To find a crystal with a formation energy of -0.59 eV/atom, within 0.08 eV/atom, among 12 crystals of four elements, we calculate the formation energy of the candidates one by one, with PBE in VASP 6.6.1.

Earlier calculations give the mean nearest-neighbour distance of each candidate, as listed below.

| candidate | structure | mean nearest-neighbour distance (Å) |
|---|---|---|
| YSc2In2N5 | R-3m | 2.3244 |
| InCu3AgBi | P-6m2 | 2.6595 |
| Ni3PtSi2Sn2 | Pm | 2.4117 |
| YSc2In2N5 | Cmcm | 2.2970 |
| YTaPb2O6 | Amm2 | 2.0678 |
| Ba2NiWO6 | Fm-3m | 2.1509 |
| ScInGe2O7 | C2 | 1.8327 |
| Zn2Cd2TeS3 | Pmm2 | 2.4762 |
| Ga2In2SbAs3 | Cm | 2.5740 |
| RbAgGeF6 | P3m1 | 2.0279 |
| TiGe2SnO6 | P4/mmm | 2.1090 |
| Mg3Hg4Se5S2 | R3m | 2.6023 |

We are guided by earlier results for crystals of four elements, in which those with a larger mean nearest-neighbour distance mostly show a higher formation energy. Our first choice is Ba2NiWO6. The result is -2.32 eV/atom. The value falls short, so we go to Mg3Hg4Se5S2, whose mean nearest-neighbour distance of 2.6023 Å is larger. We obtain -0.64 eV/atom. This is the crystal we were looking for, and the search ends here.